Which of 14 point defects in crystals that contain nitrogen has a defect formation energy of -1.3 eV, within 0.3 eV? To answer this, r2SCAN calculations are run in VASP on one candidate after another. Earlier calculations provide the outward shift of the neighbours of each candidate, and the table below summarises them.

```
candidate,crystal structure,defect,mean outward shift of neighbours (Å)
Zr5CN4,C2/m,"N vacancy (site 2 of 2), cell of 29 atoms",0.068
Al4In2P5N,Cm,"Al vacancy (site 3 of 4), cell of 23 atoms",-0.633
SiGeSnN4,Pm,"Si-on-Ge antisite (site 2 of 2), cell of 28 atoms",-0.087
Al2Ga2SbN3,Pm,"Sb-on-Ga antisite (next to 1 N), cell of 32 atoms",-0.093
Nb2CN,Imma,"C vacancy (site 2 of 2), cell of 31 atoms",0.021
BaSi6N8O,Imm2,"Si vacancy (next to 4 N), cell of 31 atoms",0.151
Y2ScAlN4,R3m,"N vacancy (next to 6 Y), cell of 31 atoms",0.049
ZrTi3N4,Pm-3m,"Zr vacancy, cell of 31 atoms",-0.017
ScAlGa3InN6,R3,"N vacancy (next to 3 Ga and 1 Sc), cell of 23 atoms",-0.091
Ga4InN5,I-4,"N vacancy (next to 3 Ga and 1 In), cell of 29 atoms",-0.039
Al3SbPN,Cm,"P vacancy, cell of 35 atoms",-0.204
AlIn2N3,P3m1,"In vacancy (site 1 of 2), cell of 23 atoms",0.163
AlGa5As2N4,P3m1,"As vacancy (next to 3 Al and 1 Ga), cell of 35 atoms",-0.372
Ti4C3N,Pm-3m,"C-on-N antisite, cell of 32 atoms",-0.003
```

Earlier results for point defects in crystals that contain nitrogen indicate that a larger outward shift of the neighbours mostly goes together with a higher defect formation energy. The choice of candidates was based on this. The first candidate is the Si-on-Ge antisite in SiGeSnN4, and its defect formation energy comes out as -2.5 eV. As this is below the target, the next candidate is the Zr vacancy in ZrTi3N4, whose outward shift of the neighbours of -0.017 Å is larger. Its calculation yields 3.5 eV. With the result too high, the N vacancy in Ga4InN5 is chosen next for its smaller outward shift of the neighbours of -0.039 Å. It gives 3.5 eV. At this point the search comes to an end without a match. Taken together, the results so far and the rule that guided the search place the wanted crystal at an outward shift of the neighbours between -0.087 Å and -0.039 Å, yet none of the candidates not yet tried falls in that interval. The closest result was that of the Si-on-Ge antisite in SiGeSnN4, at -2.5 eV.